# Target minimum direct gap for Si7Ge (R3m): a scan over biaxial strain in the (0001) plane

The aim is to find the biaxial strain in the (0001) plane at which the minimum direct gap of Si7Ge (R3m) reaches 1.044 eV, within 0.030 eV. Calculations with PBEsol in VASP answer this. The set of possible settings was limited to -1.6, -0.8, 0, +0.8 and +1.6 %.

At 0 %, the calculation yields 1.256 eV. The target is lower than this. A second point at −0.8 % is taken to find the direction. It returns 1.376 eV. By a linear estimate, the target lies at roughly +1.41 %. The run is made at +1.6 %, the nearest available setting. It returns 0.845 eV. A straight line through the last two runs reaches the target at about +0.70 %. The nearest available setting is +0.8 %. It gives 1.057 eV. This value meets the target of 1.044 eV within the tolerance. The search is complete.